A target maximum atomic spin moment among crystals of space group P-6m2

The aim is to find, among 9 crystals of space group P-6m2, one with a maximum atomic spin moment of 1.278 μB, to within 0.060 μB. The maximum atomic spin moment is calculated with LDA in FLEUR MaX-R8.1, one candidate at a time. Before the calculations, the structures were relaxed using rev-vdW-DF2.

Earlier calculations give the following density of states near the Fermi level for each candidate.

\begin{tabular}{lr}
\hline
candidate & DOS within 0.2 eV of the Fermi level (states/eV per atom) \\
\hline
ReSnTe2S2 & 0.6 \\
ReWS4 & 0.6 \\
TaFeTe2S2 & 1.1 \\
ReWSe4 & 0.6 \\
CrPCl & 0.8 \\
NbFeTe2S2 & 1.1 \\
VMoP2I2 & 1.0 \\
MoBiF & 0.8 \\
VReSe4 & 0.9 \\
\hline
\end{tabular}

In crystals of space group P-6m2, as earlier results show, a larger maximum atomic spin moment mostly accompanies a higher density of states near the Fermi level. The search uses this as a guide.

The search starts with NbFeTe2S2, which gives 1.373 μB. The last result is too high, so a crystal with a lower density of states near the Fermi level comes next: VMoP2I2, at 1.0 states/eV per atom. It gives 1.278 μB. The search ends with this crystal, which meets the target after two runs.